### Which of the crystals of three elements has the wanted formation energy

We look for a crystal with a formation energy of -0.5171 eV/atom, allowing 0.0600 eV/atom, among 17 crystals of three elements. One candidate at a time is calculated with PBEsol in VASP.

Previous calculations provide the mean nearest-neighbour distance of each candidate. They are listed in the table below.

```
candidate  structure  mean nearest-neighbour distance (Å)
WSO2            Cmmm                                2.013
CeIr3B2       P6/mmm                                2.365
Cd4S3O         P-43m                                2.344
SrHgO2          Pnma                                2.290
La3ScC         Pm-3m                                2.812
CoNiPt4       P4/nmm                                2.595
Nb2VW3          Cmmm                                2.673
Al4CuMo       I4/mmm                                2.575
Tl3SbO3          R3m                                2.230
WAsO4         I4_1/a                                1.926
Al2CuRh2        P3m1                                2.463
Si5Sn2C3          Cm                                2.031
KVS2             R3m                                2.591
TiVGe4          F222                                2.580
MgB2H8        P4_2nm                                1.300
NiCu2Ag        I-4m2                                2.595
ZrCo2Si6       P-3m1                                2.322
```

Earlier data on crystals of three elements show a tendency that helps here. Those with a larger mean nearest-neighbour distance mostly also have a higher formation energy, and the next candidate is chosen accordingly.

For Al4CuMo, the first candidate, the calculated formation energy is -0.1829 eV/atom. That is too high, so the next candidate has a smaller mean nearest-neighbour distance: CeIr3B2, with 2.365 Å. It gives -0.6669 eV/atom. A linear estimate from the last two results places the target near a mean nearest-neighbour distance of 2.430 Å. The closest remaining candidate is Al2CuRh2, at 2.463 Å. It gives -0.4919 eV/atom. The search ends with this crystal, after three runs.